This search targets a Fermi velocity of 9.123 ×10⁵ m/s, within 0.020 ×10⁵ m/s, for YS (rock salt). The variable is the biaxial strain in the (001) plane, and PBEsol calculations in the unnamed code supply each value. Only the settings -1.6, -0.8, 0, +0.8 and +1.6 % enter the calculations, so the answer must come from among them.

The search starts at +0.8 %, where the result is 8.872 ×10⁵ m/s. The value lies below the target. One run alone does not reveal the direction, so we try −0.8 % next and obtain 9.117 ×10⁵ m/s. The value now falls within the tolerance, which ends the search after two runs.